### Which of the crystals of space group R-3 has the target density?

Using SevenNet-0 in SevenNet, we go through 12 crystals of space group R-3 one by one, looking for a density of 15.32 g/cm³ within 0.20 g/cm³. The following table gives the known mean atomic mass of each candidate.

| candidate | mean atomic mass (u) |
|---|---|
| WTeO6 | 50.93 |
| ScAlO3 | 23.99 |
| La2HfPbO6 | 75.95 |
| ScGaO3 | 32.54 |
| La2AlRuO6 | 50.19 |
| YCu3Se3 | 73.78 |
| AlIn3O6 | 46.74 |
| Ta6Nb | 168.37 |
| Na2ReMoO6 | 42.41 |
| LaYAl2O6 | 37.78 |
| CaMgC2O6 | 18.44 |
| ScInO3 | 41.55 |

For crystals of space group R-3, earlier calculations suggest that the mean atomic mass and the density tend to rise together: a higher mean atomic mass mostly means a higher density. That guides which candidate to try.

1. The search begins with WTeO6. Its density is 6.60 g/cm³.
2. Too low a value calls for a higher mean atomic mass. The candidate Ta6Nb, with 168.37 u, is calculated next and gives 15.28 g/cm³.

This is the crystal we were looking for, so the search stops here.